# How we picked a crystal by its mean nearest-neighbour distance from crystals that contain aluminium

The question was which of 12 crystals that contain aluminium had a mean nearest-neighbour distance of 2.77 Å, within 0.03 Å. We calculated the mean nearest-neighbour distance one candidate at a time, with r2SCAN in the unnamed code.

What we knew going in was the mean atomic mass of each candidate, shown below.

\begin{tabular}{lrr}
\hline
candidate & structure & mean atomic mass (u) \\
\hline
ScAlB2N4 & Pm & 18.7 \\
Sc4AlN5 & I4/m & 27.7 \\
La2Y2Al2O9 & P3m1 & 43.6 \\
Ti3Al2N5 & C2/m & 26.8 \\
LaNbAlPbO6 & P4/nmm & 56.2 \\
NbAl2Ir & P4/mmm & 84.8 \\
Lu2AlGaB8 & Amm2 & 44.4 \\
Li2AlInSeS3 & P1 & 41.4 \\
Ta2Al9W & Fmmm & 65.7 \\
Ta2AlW & P4\_2/mmc & 143.2 \\
AlRu & P3m1 & 64.0 \\
V3Al2MoN2 & P3m1 & 41.3 \\
\hline
\end{tabular}

We relied on a trend from earlier results for crystals that contain aluminium: a higher mean atomic mass mostly came with a larger mean nearest-neighbour distance. We picked Li2AlInSeS3 to start with, and it came out at 2.35 Å. With the result below the target, we chose Ta2Al9W, which had a higher mean atomic mass at 65.7 u, and got 2.69 Å. It was too low, so we went for a crystal with a higher mean atomic mass. That was NbAl2Ir, at 84.8 u, and it came out at 2.77 Å. That matched 2.77 Å, which made this the crystal we had been after.